Calculations with PBEsol in the unnamed plane-wave code determine the biaxial strain in the (001) plane at which the density of TiW (Cmmm) comes to 12.519 g/cm³, within 0.020 g/cm³. The accessible settings are limited to -2, -1, 0, +1 and +2 %.

The first run, at +2 %, gives 12.104 g/cm³. The current value is too low. It is known that stretching a crystal usually lowers its density, so the search moves to 0 % and obtains 12.304 g/cm³. A straight line through the last two runs reaches the target at about -2.1 %. The nearest available setting, -2 %, gives 12.512 g/cm³. The target 12.519 g/cm³ is met within the tolerance, which ends the search after three runs.